Calculations with HSE06@PBE, carried out in GPAW, are used to find the biaxial strain in the (110) plane that brings the minimum direct gap of RbAlO2 (Fd-3m) to 4.65 eV, within 0.02 eV. The geometries used here come from an earlier relaxation with PBE. Runs exist for -1.5, 0, +1.5 and +3 % only.

At 0 %, the starting point, the result is 4.98 eV. Too high, and with only one point the trend is unknown. A run at +3 % gives 4.64 eV.

Here the result is close enough to 4.65 eV to fall within the tolerance, which ends the search. Interpolation between the runs places an exact 4.65 eV at roughly +2.91 %.